Finding the biaxial strain in the (001) plane that gives LiInO2 (P4/nmm) its target volume per atom

The question for LiInO2 (P4/nmm) is at which biaxial strain in the (001) plane its volume per atom reaches 11.45 Å³, within 0.02 Å³. We answer it with PBE+D3(BJ) calculations in VASP. The settings available for runs are -1.5, -0.75, 0, +0.75 and +1.5 %, and only those.

We start at 0 % and get 11.55 Å³. So far the result is too high. We know that stretching a crystal usually gives it more volume, so that points to -1.5 % as the next setting. It gives 11.32 Å³.

A straight line through the last two runs reaches the target at about -0.65 %. The nearest available setting is -0.75 %, which gives 11.44 Å³. That is inside the tolerance, so the search stops here after three runs.